## Target density for NiPt3Si3Ge (Pm): search over pressure

Calculations with PBEsol in the unnamed code are used to determine the pressure at which the density of NiPt3Si3Ge (Pm) equals 11.66 g/cm³, within 0.02 g/cm³. Calculations are available only at the following settings: 0, 2.5, 5 and 7.5 GPa.

The first run, at 0 GPa, gives 11.50 g/cm³. It is known that pressure raises the density. As the value was too low, the search moved to 5 GPa, and the result was 11.80 g/cm³. From a straight line through the two latest runs, the target lies at about 2.7 GPa. The nearest setting available is 2.5 GPa. It gives 11.65 g/cm³. This is within the tolerance, and the search was stopped after three runs.